The aim is to find the strain along [1-100] under uniaxial stress at which CsCu3S2 (P-3m1) has a band gap of 2.532 eV, within 0.007 eV. The band gap is calculated with HSE06 in PySCF. The crystal structures were relaxed beforehand with PBE. The available settings are limited to -4.5, -3, -1.5 and 0 %.

The search begins at -4.5 %, with a result of 2.447 eV. With the extreme setting already giving too low a value, only settings in one direction are left to test. Next is -3 %, with a result of 2.489 eV. A straight line through the two latest runs meets the target at roughly -1.5 %. The next run is therefore at -1.5 %, the nearest available setting, giving 2.536 eV. With this result inside the tolerance, the search is complete after three runs.